# Which biaxial strain in the (0001) plane gives GaN (wurtzite) the wanted mean nearest-neighbour distance

At which biaxial strain in the (0001) plane does the mean nearest-neighbour distance of GaN (wurtzite) come to 1.9355 Å, within 0.0007 Å? This was answered with LDA calculations in SIESTA. Runs were possible only at 0, +1, +2 and +3 %.

At +1 %, the first run gave 1.9452 Å.
It is known that stretching a crystal usually moves its atoms apart. Because the current value was too high, 0 % was chosen next. It gave 1.9356 Å.
This was close enough to 1.9355 Å to end the search. In total it took two runs.